Which biaxial strain in the (10-10) plane brings the mean nearest-neighbour distance of ScAlO3 (R32) to 1.947 Å, within 0.001 Å? PBE calculations in Quantum ESPRESSO are made at several settings to find out. The available settings are limited to -1.5, -0.75, 0, +0.75 and +1.5 %.

A first calculation at 0 % yields 1.968 Å. It is known that stretching a crystal usually moves its atoms apart. The value so far being too high, −0.75 % was chosen next and gave 1.957 Å.

A linear estimate from the last two results puts the target near −1.43 %. The closest setting is −1.5 %, which gives 1.947 Å. After three runs, the setting −1.5 % gives 1.947 Å, which meets the target of 1.947 Å.

Below, each run appears in the order in which it was made.

| strain (%) | mean nearest-neighbour distance (Å) |
|---|---|
| 0 | 1.968 |
| −0.75 | 1.957 |
| −1.5 | 1.947 |